The lattice parameter c of RuO2 (rutile) is to reach 3.128 Å within 0.001 Å. The pressure needed is found by calculations with GFN1-xTB in tblite. Of all settings, only 0, 1.5, 3 and 4.5 GPa can be used for runs.

At 0 GPa: 3.141 Å. As pressure usually shortens the lattice parameters, a value that is too high points to 3 GPa. That run gives 3.128 Å. This meets the target: 3.128 Å at 3 GPa, reached in two runs.